Among 13 crystals of space group Pm-3m that contain arsenic, the one with a bulk modulus of 81.0 GPa, within 0.6 GPa, was sought by calculating one candidate after another with PBEsol in VASP 6.6.1. Earlier calculations give the mean nearest-neighbour distance of every candidate, and these values are collected in the following table.

| candidate | mean nearest-neighbour distance (Å) |
|---|---|
| Y4As3P | 2.8571 |
| La4As3P | 3.0387 |
| Sn4As3P | 2.8336 |
| Sn4SbAs3 | 2.9106 |
| Ga3InAs4 | 2.7045 |
| La4As3N | 2.9725 |
| Y4BiAs3 | 2.9418 |
| Y4AsP3 | 2.8202 |
| La3YAs4 | 3.0143 |
| LaSc3As4 | 2.8163 |
| Ca3AsBr3 | 2.9312 |
| Sn4AsP3 | 2.7835 |
| La4AsP3 | 3.0052 |

Since earlier results for crystals of space group Pm-3m that contain arsenic mostly pair a larger mean nearest-neighbour distance with a lower bulk modulus, candidates were chosen with this in mind. The first candidate is Y4BiAs3, whose bulk modulus comes out as 75.3 GPa. Since the result lies below the target, the next candidate has a smaller mean nearest-neighbour distance. It is Sn4SbAs3, at 2.9106 Å, and it gives 70.0 GPa. That Sn4SbAs3 moves the result away from the target shows that the mean nearest-neighbour distance is not the only factor at work, and the search carries on. To raise the value, the search moves to a smaller mean nearest-neighbour distance and takes LaSc3As4 (2.8163 Å), which gives 81.2 GPa. The value is close enough to 81.0 GPa to identify this crystal as the one sought, after three runs.